At which pressure does the Fermi velocity of TaCrC2 (P-6m2) reach 3.71 ×10⁵ m/s, give or take 0.01 ×10⁵ m/s? Calculations with r2SCAN+rVV10 in VASP 6.6.1 can answer that. The atomic positions and cell shapes come from an earlier relaxation with PBE. Runs are possible at 0, 5, 10 and 20 GPa, and at no other settings.

To begin with, a run at 20 GPa gives 3.91 ×10⁵ m/s. The opening run sat at one end of the range of settings, and its value was too high. With only one direction left to explore, we move to 10 GPa, which produces 3.77 ×10⁵ m/s.

The linear estimate from the last two runs is about 5.7 GPa. The nearest setting to that is 5 GPa, and the run there gives 3.70 ×10⁵ m/s. This is close enough to the target of 3.71 ×10⁵ m/s, and the search stops.